The volume per atom of Ga3InSb2AsP (Cm) is to be brought to 26.390 Å³, within 0.020 Å³, by choosing the share of Ga replaced by Al. Each run is a PBEsol calculation in VASP. The runs are restricted to 0, 33.3, 66.7 and 100 %, and no other settings are available.

Run 1 at 33.3 %: 26.229 Å³. The result is too low. To find the direction a second run is needed: at 100 % it gives 26.498 Å³. A linear estimate from the last two runs puts the target near 73 %. We take the closest setting, 66.7 %, and obtain 26.390 Å³. This is within the tolerance of the target, so the search ends here.